At which pressure does the lattice parameter a of TaNbO4 (Cmmm) reach 6.9398 Å, within 0.0050 Å? We answer this with MACE-MPA-0 calculations in MACE. The search is limited to 0, 2.5, 5 and 10 GPa. Runs at other settings are not possible.

First run: 2.5 GPa, giving 6.9537 Å. So far the result is too high. We know that pressure usually shortens the lattice parameters. This points to 10 GPa, which gives 6.8908 Å. A straight line through the last two points gives about 4.2 GPa. The nearest available setting is 5 GPa. It yields 6.9310 Å. We found no setting within the tolerance. The target of 6.9398 Å lies between the values for 2.5 GPa and 5 GPa. Of these, 5 GPa is closer, at 6.9310 Å. Interpolating between the two gives roughly 4.0 GPa.